Which thickness of a film with (001) faces gives SnO2 (Fd-3m) the mean nearest-neighbour distance I wanted

At what thickness of a film with (001) faces does SnO2 (Fd-3m) reach a mean nearest-neighbour distance of 2.070 Å, within 0.002 Å? I worked it out with PBEsol calculations in VASP. Runs are only possible at 4.5, 6.7, 9 and 11.2 Å, so I'll stick to those.

First I tried 11.2 Å. That gives 2.083 Å. With the first run placed at one end of the range of settings and its result too high, all remaining candidates lie on a single side. Among them, 9 Å comes next, and it gives 2.078 Å. The last step helped but wasn't enough, so I went further to 4.5 Å, which comes out at 2.049 Å. The target falls between 4.5 Å and 9 Å. At 6.7 Å, between them, I get 2.071 Å. This is close enough to 2.070 Å, so no further runs were needed.